# Finding a suitable band gap among crystals that contain lanthanum

We have 13 crystals that contain lanthanum and want one with a band gap of 1.760 eV, within 0.200 eV. The band gap is calculated for one candidate at a time, with r2SCAN using VASP. The following table shows the mean nearest-neighbour distance of the candidates, as found in earlier calculations.

```
candidate,mean nearest-neighbour distance (Å)
La2YAlO6 (C2/m),2.046
LaPt5 (P6/mmm),2.774
Sr2LaRuO6 (R-3),2.117
LaPt3B (P6/mmm),2.426
La2FeO4 (Fmmm),2.148
La2In2N3F3 (Pm),2.220
LaGa3Pd2 (P6/mmm),2.742
LaY2TaO7 (Cmcm),2.100
LaAlO3 (R3m),1.963
LaB2 (P6/mmm),2.242
La2O3 (P6/mmm),2.457
LaY3Te4O4 (C2),2.473
KLaZrHfO6 (I-4),2.184
```

In earlier results for crystals that contain lanthanum, the mean nearest-neighbour distance and the band gap have mostly moved in opposite directions, so that a larger mean nearest-neighbour distance usually means a smaller band gap. We follow this pattern when choosing the next candidate.

Our first choice is La2YAlO6, and its band gap turns out to be 4.444 eV.

Too high. LaPt3B, with a larger mean nearest-neighbour distance of 2.426 Å, comes next. It yields 0.000 eV.

Joining the last two results with a straight line points to a mean nearest-neighbour distance near 2.276 Å. The closest remaining candidate is LaB2, at 2.242 Å, which yields 0.000 eV.

Below the target: a smaller mean nearest-neighbour distance is needed, and LaY2TaO7, at 2.100 Å, gives 4.120 eV.

A straight line through the last two results puts the target at a mean nearest-neighbour distance of about 2.181 Å. Of the remaining candidates, KLaZrHfO6 comes nearest, with 2.184 Å, and gives 4.384 eV.

The rule of thumb does not hold for KLaZrHfO6, whose result lies further from the target. Clearly more than the mean nearest-neighbour distance counts here, and we continue. To bring the value down, we go to a larger mean nearest-neighbour distance. The candidate La2In2N3F3, at 2.220 Å, gives 1.756 eV.

This crystal therefore meets the target, and the search stops after six runs.